We searched for the pressure that brings the mean nearest-neighbour distance of Hf5NbCN5 (P3m1) to 2.237 Å within 0.002 Å, calculating each setting with PET-OMat-S in UPET 0.3.1. Calculations are available only at 0, 4, 8 and 16 GPa, so the answer is limited to these settings.

The search began at 4 GPa, where the value is 2.248 Å. So far the result is too high. Because pressure usually brings the atoms closer together, the search continued with 8 GPa and obtained 2.238 Å. The result falls within the tolerance, so no further runs are needed. In total the search took two runs.